# Which biaxial strain in the (0001) plane gives Li3In2 (R-3m) the mean nearest-neighbour distance we want?

At which biaxial strain in the (0001) plane does the mean nearest-neighbour distance of Li3In2 (R-3m) reach 2.8236 Å, within 0.0010 Å? I answer this with PBEsol calculations in SIESTA. You can choose among -1, -0.5, 0, +0.5 and +1 %, since these are the settings at which runs can be done.

The first calculation is at +1 %. It gives 2.8479 Å. The value so far is too high. Since stretching a crystal usually moves its atoms apart, I know which side to search on, and I try 0 % next. It gives 2.8392 Å. I keep going the same way, to −0.5 %, since the last step was right but too short. It yields 2.8324 Å. The linear estimate from the last two runs is about −1.15 %. I use −1 %, the nearest available setting, which gives 2.8235 Å. That is close enough to 2.8236 Å, and the search ends.